## Which of the crystals of two elements has the wanted minimum direct gap

To find which of 15 crystals of two elements had a minimum direct gap of 3.0 eV (tolerance 0.1 eV), I calculated the minimum direct gap candidate by candidate using tblite 0.8.0 with GFN1-xTB.

The volume per atom of each candidate was already known from earlier calculations:

| candidate | structure | volume per atom (Å³) |
|---|---|---|
| BP | Fmm2 | 16.1 |
| Si9Sn | I-4m2 | 22.8 |
| Si9Sn | Cm | 22.7 |
| Si9Ge5 | R3m | 22.8 |
| Si3Ge2 | R3m | 22.9 |
| BN | Fmm2 | 9.3 |
| CuCl | CsCl type | 15.7 |
| Si3C5 | P-43m | 9.7 |
| SiGe2 | P3m1 | 23.5 |
| BN | R3m | 9.2 |
| Si2Ge | I-4m2 | 22.7 |
| SiGe | Pm | 23.1 |
| SiC2 | P-3m1 | 9.4 |
| Si5Ge3 | Cmm2 | 22.8 |
| GeC | P6_3mc | 12.4 |

Earlier results for crystals of two elements showed that those with a larger volume per atom mostly had a smaller minimum direct gap, so I used that to guide the choice. My first pick was SiGe2, with a result of 0.7 eV. Since the value was too low, I went for GeC, with a smaller volume per atom of 12.4 Å³. It came out at 3.0 eV. With this crystal inside the tolerance, the search was complete after two runs.